A worked example: shear strain between [001] and [010] and the band gap of Al2Ga2AsP3 (Amm2)

For Al2Ga2AsP3 (Amm2), we look for the shear strain between [001] and [010] that gives a band gap of 1.854 eV (within 0.010 eV). Calculations with G0W0@PBE in VASP will tell us. The crystal structures were relaxed beforehand, with PBEsol. Runs are possible at 0, +1.8, +3.6 and +5.4 %, and at no other setting.

Run one, at 0 %, gives 1.987 eV.
The first run sat at the edge of the available settings. Its result was too high, so every remaining candidate lies on one side. We try +3.6 % and get 1.849 eV.
That is within the tolerance, so the search ends.